At which pressure does the density of SrCdF4 (R-3m) reach 5.60 g/cm³, within 0.03 g/cm³? Calculations with PBE in SIESTA answer this. The accessible settings are limited to 0, 4, 8 and 12 GPa.

First run: 0 GPa, with 5.01 g/cm³.

So far the value is too low, and pressure raises the density. This points to 8 GPa, which gives 5.44 g/cm³.

By a straight line through the last two results, the target lies at about 11.0 GPa. Run at the nearest setting, 12 GPa: 5.61 g/cm³.

This meets the target within the tolerance, and no further runs are needed.